Which of 10 crystals that contain cobalt has a Young's modulus of 187 GPa, within 6 GPa? We calculate the Young's modulus for one candidate at a time with r2SCAN in VASP 6.6.1. The table lists the formation energy of each candidate from earlier calculations.

| candidate | structure | formation energy (eV/atom) |
|---|---|---|
| CoSn | P6/mmm | 0.03 |
| FeCo3 | Cu3Au type | -0.04 |
| Ga4Co3Ir | Im-3m | -0.25 |
| NbCoSi | half-Heusler | -0.64 |
| Ga4CoIr3 | Im-3m | -0.39 |
| ZrCo2Si2 | I4/mmm | -0.77 |
| CoNi3 | Cu3Au type | 0.02 |
| CoSi | P2_13 | -0.51 |
| ZrCo2 | cubic Laves | -0.16 |
| FeCo2Pb | Heusler | 0.26 |

For crystals that contain cobalt, earlier results link the two properties. Those with a higher formation energy mostly have a lower Young's modulus. The next candidate is chosen on this basis.

We start with NbCoSi. It gives 297 GPa. Above the target, so we move to a higher formation energy. FeCo3 has -0.04 eV/atom and gives 185 GPa. This is the crystal the search looked for.